### Finding the strain along [001] under uniaxial stress that gives SrFeCO2 (P4/mmm) a chosen volume per atom

This section searches for the strain along [001] under uniaxial stress that brings the volume per atom of SrFeCO2 (P4/mmm) to 11.45 Å³, to within 0.02 Å³, using SevenNet-0 calculations in SevenNet. Runs are possible at -4.5, -3, -1.5 and 0 %, and not at any setting in between.

The first run, at 0 %, gives 11.81 Å³. Here the value is too high, and stretching a crystal usually gives it more volume. This points to -1.5 % as the next setting, which yields 11.69 Å³. A linear estimate from the last two results places the target near -4.5 %, so the next run is at -4.5 %, the closest setting. It gives 11.44 Å³. This meets the target of 11.45 Å³ within the tolerance, and no further runs are needed.